Using optB88-vdW in CP2K, we look for the strain along [111] under uniaxial stress at which the band gap of Na3PS4 (I-43m) equals 1.98 eV to within 0.01 eV. Keep in mind that calculations are available only at 0, +1.5, +3 and +4.5 %, so the answer has to be one of these settings.

The calculation at 0 % comes out at 2.08 eV. Result of the first run, at an extreme setting: too high. Settings on one side are therefore excluded, and +1.5 % is run next. It gives 2.04 eV. Not far enough yet. A run further along, at +3 %, yields 2.00 eV. Since the last step helped but did not reach the target, we push on to +4.5 % and get 1.98 eV. That is close enough to the target of 1.98 eV, and the search ends after four runs.